# Adjusting strain along [100] under uniaxial stress to set the band gap of BaTiO3 (Amm2)

Target: a band gap of 4.072 eV (tolerance 0.010 eV) for BaTiO3 (Amm2), adjusted through the strain along [100] under uniaxial stress. Method: GLLB-SC, GPAW 26.7.0. All crystal structures were relaxed beforehand with PBE. Calculations are available only at 0, +1.5, +3 and +4.5 %.

At 0 %, the first calculation yields 4.335 eV. A value that is too high at the very end of the range leaves only the settings on one side to be tried, and the search accordingly moved to +3 %, where the result was 4.155 eV. A linear estimate based on the last two runs gives about +4.4 %. Of the available settings, +4.5 % is closest. It yields 4.072 eV. +4.5 % yields 4.072 eV and thus satisfies the target of 4.072 eV. The search comprised three runs.